### Which pressure gives Li2Te (antifluorite) the wanted minimum direct gap

I want to know at which pressure the minimum direct gap of Li2Te (antifluorite) reaches 4.14 eV, within 0.01 eV. I answer this with r2SCAN calculations in VASP 6.6.1. The available runs cover 0, 0.5, 1 and 1.5 GPa and nothing in between.

The run at 0 GPa comes out at 3.92 eV.
My first run used a setting at one end of the available range, and the value came out too low. That left only the settings on one side. I ran 0.5 GPa next, and it gave 3.98 eV.
A linear estimate gives about 1.83 GPa. The nearest available setting is 1.5 GPa, and there the value is 4.14 eV.
This lies close enough to the target of 4.14 eV, and I stopped after three runs.